# Finding the biaxial strain in the (11-20) plane that gives CuCN (P6mm) a chosen volume per atom

For CuCN (P6mm), the volume per atom is to reach 16.20 Å³, within 0.06 Å³. The biaxial strain in the (11-20) plane needed for this is found with r2SCAN calculations in VASP 6.6.1. Values can be obtained at -1.2, 0, +1.2 and +2.4 %, but not in between.

At +2.4 %, the first run gives 16.37 Å³. The next run uses +1.2 % and gives 16.08 Å³. This choice follows from the last result, which was too high, and from the fact that stretching a crystal usually gives it more volume. The best available setting is +1.2 %, with 16.08 Å³. It is not within the tolerance of the target, 16.20 Å³. The target falls between the results of the neighbouring settings +1.2 % and +2.4 %. Interpolating linearly between them gives about +1.7 %.